**The maximum zone-centre phonon frequency without LO shift of crystals of space group P4/mmm: locating a chosen value**

To find which of 10 crystals of space group P4/mmm reaches a maximum zone-centre phonon frequency without LO shift of 718.9 cm⁻¹ within 20.0 cm⁻¹, calculations with PBE in VASP 6.6.1 are made candidate by candidate.

Values of the bulk modulus for all candidates are available from earlier calculations and appear below.

```json
[
  {"candidate": "TaMoC2", "bulk modulus (GPa)": 327.8},
  {"candidate": "Mg2ZrTiO6", "bulk modulus (GPa)": 167.2},
  {"candidate": "KLaZr2O6", "bulk modulus (GPa)": 155.3},
  {"candidate": "Zn2AlNi3", "bulk modulus (GPa)": 151.3},
  {"candidate": "GeSnSeS", "bulk modulus (GPa)": 54.9},
  {"candidate": "LiHgO", "bulk modulus (GPa)": 62.9},
  {"candidate": "Sr2ZrTiO6", "bulk modulus (GPa)": 158.1},
  {"candidate": "TiPbSeO2", "bulk modulus (GPa)": 104.4},
  {"candidate": "ZrRuSi2", "bulk modulus (GPa)": 166.2},
  {"candidate": "Ca2ZrTiO6", "bulk modulus (GPa)": 164.3}
]
```

Earlier results for crystals of space group P4/mmm show that those with a higher bulk modulus mostly have a higher maximum zone-centre phonon frequency without LO shift, which guides the choice among these candidates.

1. For GeSnSeS, the first candidate, the result is 137.6 cm⁻¹.
2. The value falls short, so the choice falls on a higher bulk modulus: Mg2ZrTiO6 (167.2 GPa) yields 871.7 cm⁻¹.
3. A straight line through the last two results puts the target at a bulk modulus of about 143.8 GPa. Of those left, Zn2AlNi3 comes nearest (151.3 GPa), and it gives 322.3 cm⁻¹.
4. Since the result is too low, the next candidate has a higher bulk modulus. This is Ca2ZrTiO6, at 164.3 GPa, and it gives 791.6 cm⁻¹.
5. Since the result is too high, the next candidate has a lower bulk modulus. This is KLaZr2O6, at 155.3 GPa, and it gives 732.7 cm⁻¹.

Since this is within the tolerance of the target value, this crystal is the one that was looked for, found after five runs.